The task: find, among 10 crystals of space group P3m1, a crystal whose elastic constant C11 is 146 GPa, within 4 GPa. Each candidate gets its own r2SCAN calculation in GPAW 26.7.0. Earlier calculations give the mean nearest-neighbour distance of each candidate:

| candidate | mean nearest-neighbour distance (Å) |
|---|---|
| NaLi5Bi2 | 2.84 |
| HgCdSe2 | 2.66 |
| Ga5BAs6 | 2.36 |
| Cd3HgSeS3 | 2.57 |
| ZnHgSe2 | 2.51 |
| Al3SbP2 | 2.42 |
| Ga3As2P | 2.41 |
| MgCdHgTe3 | 2.82 |
| MgCdHgSe3 | 2.62 |
| Ga2BP3 | 2.17 |

For crystals of space group P3m1, earlier results link a larger mean nearest-neighbour distance to a lower elastic constant C11 in most cases. We let this steer the search. The first candidate is NaLi5Bi2. It gives 60 GPa. Since the value lies below the target, we move to a smaller mean nearest-neighbour distance and take Al3SbP2, at 2.42 Å. It yields 139 GPa. Joining the last two results with a straight line, we expect the target near a mean nearest-neighbour distance of 2.38 Å. The nearest candidate left is Ga5BAs6, with 2.36 Å. It yields 147 GPa. With 147 GPa, Ga5BAs6 lies within the tolerance, and we stop.